Finding the strain along [110] under uniaxial stress that gives SiC (zinc blende) the desired density

At which strain along [110] under uniaxial stress does the density of SiC (zinc blende) come to 3.154 g/cm³, within 0.005 g/cm³? The question was answered with r2SCAN calculations carried out in VASP. Runs are available at 0, +1.2, +2.4 and +3.6 % and at no other settings, which means the setting in question can only be one of these.

At 0 %, the first value obtained is 3.224 g/cm³.
It is known that stretching a crystal usually lowers its density. With the current value too high, this pointed the search toward +1.2 %, and the run there gave 3.197 g/cm³.
A straight line through the last two runs reaches the target at about +3.1 %, so the nearest available setting, +3.6 %, is taken next and gives 3.144 g/cm³.
Because the target lies between the values found at +1.2 % and +3.6 %, the next setting is +2.4 %, where the result is 3.170 g/cm³.
The search ended without a setting inside the tolerance. Between the neighbouring settings +2.4 % and +3.6 %, the results bracket 3.154 g/cm³, yet both miss it by too much. The closest is +3.6 % with 3.144 g/cm³, while linear interpolation places the target near +3.1 %.

The following table gathers these runs, ordered as they were performed.

| strain (%) | density (g/cm³) |
|---|---|
| 0 | 3.224 |
| 1.2 | 3.197 |
| 3.6 | 3.144 |
| 2.4 | 3.170 |